Target: an isotopically pure lattice thermal conductivity at 300 K of 17.6 W/(m K) ± 0.1 W/(m K) for ZnSe (zinc blende). The setting varied is pressure, and each run is a PET-OMat-S calculation in UPET 0.3.1. The available settings are limited to 0, 0.5, 1, 1.5 and 2 GPa.

The search begins at 0 GPa, which yields 16.8 W/(m K). An undershoot at the very first run, which used the outermost setting, leaves a single direction open. Moving one step in that direction, to 1 GPa, gives 18.4 W/(m K). On a straight-line estimate the target falls at about 0.50 GPa, so the next run is at the nearest setting, 0.5 GPa. It gives 17.6 W/(m K). The result falls within the tolerance, which completes the search.